The search covers 11 crystals that contain lead, with the goal of an elastic constant C33 of 368.57 GPa within 10.00 GPa. One candidate at a time is calculated with r2SCAN, run in the unnamed plane-wave code.

Earlier calculations provide the formation energy for every candidate. These values are collected in the following table.

```
candidate	structure	formation energy (eV/atom)
SnPb2Se3	P-3m1	-0.59
CaHf2PbO6	P4/mmm	-3.10
SrGe2PbO6	P4/mmm	-1.96
GePb2C	P-4m2	0.96
Ba2TiPbO6	P4mm	-2.66
RhPb	NiAs type	-0.15
Cu2PbS2	I4/mmm	-0.35
GeSnPb4	P3m1	0.19
Ba3ZrPb2O9	P-3m1	-2.48
HfTiPb2O6	P4mm	-2.65
ThPb2	P4/nmm	-0.30
```

In earlier results for crystals that contain lead, candidates with a higher formation energy have mostly had a lower elastic constant C33. This is used here to narrow the choice. Starting with HfTiPb2O6, we obtain 120.80 GPa. Since the last result is too low, CaHf2PbO6 is chosen next for its lower formation energy of -3.10 eV/atom. The calculation gives 361.70 GPa. The result falls within the tolerance, so this crystal is the one sought, found after two runs.